Determination of the biaxial strain in the (001) plane required for a target volume per atom in Ta5Si3 (I4/mcm)

The volume per atom of Ta5Si3 (I4/mcm) was calculated with UPET at the PET-OMAD-S level for several values of the biaxial strain in the (001) plane, until a value of 15.78 Å³ was reached within 0.02 Å³. Only the settings 0, +0.8, +1.6 and +2.4 % could be sampled in the calculations.

At 0 %, a value of 15.62 Å³ was obtained.

The value obtained so far was too low. Since stretching a crystal usually gives it more volume, the search moved to +1.6 %, which gave 15.93 Å³.

Linear estimation from the last two runs gives approximately +0.83 %. The calculation was therefore performed at +0.8 %, the nearest setting available, and gave 15.78 Å³.

Agreement within the tolerance was thereby reached after three runs, and the search was ended.

The table below gives all of the preceding runs, arranged in the order of their execution.

| strain (%) | volume per atom (Å³) |
|---|---|
| 0 | 15.62 |
| 1.6 | 15.93 |
| 0.8 | 15.78 |